Using GPAW with LDA, we search for the biaxial strain in the (0001) plane at which WMoS4 (P-6m2) has an in-plane stress of -3.365 GPa, to within 0.600 GPa. Runs can be done at -2, -1, +1 and +2 %, but not at any setting in between or beyond.

A first calculation at +2 % yields 5.765 GPa. So far the value is too high. Since more stretching needs more tensile stress, the next setting to try is +1 %, which gives 2.992 GPa. A linear estimate from the last two runs points to about -1.3 %. We use -1 %, the nearest setting we can run, and obtain -3.179 GPa. This result is close enough, so no further runs are needed.